Search for the pressure that brings the band gap of MgZnO2 (P3m1) to 2.486 eV, within 0.010 eV, using r2SCAN calculations in the unnamed plane-wave code. Possible settings for the runs: 0, 5, 10 and 15 GPa only.

The first calculation, at 0 GPa, comes out at 2.313 eV.

A value below the target at the end of the range leaves only one direction open. The run with 10 GPa comes next and gives 2.483 eV. Inside the tolerance, so search finished. Total: two runs.